**Dependence of the strain normal to the plane of Mg2ZnO3 (I4/mmm) on the biaxial strain in the (001) plane and choice of a working point**

For Mg2ZnO3 (I4/mmm), the biaxial strain in the (001) plane is to be found at which the strain normal to the plane comes to 0.6 % ± 0.1 %. Each setting is calculated with rigid-ion Morse in LAMMPS 22 Jul 2025. Calculations are available only at the following settings: -1.6, -0.8, +0.8 and +1.6 %.

At +1.6 %, the starting point, the calculation gives -1.1 %.

The present result is too low, and a crystal that is stretched in a plane usually gets thinner across it. This points to -0.8 % as the next setting. There the value comes out at 0.6 %.

The deviation from the target is now within the tolerance. The search therefore ends after two runs.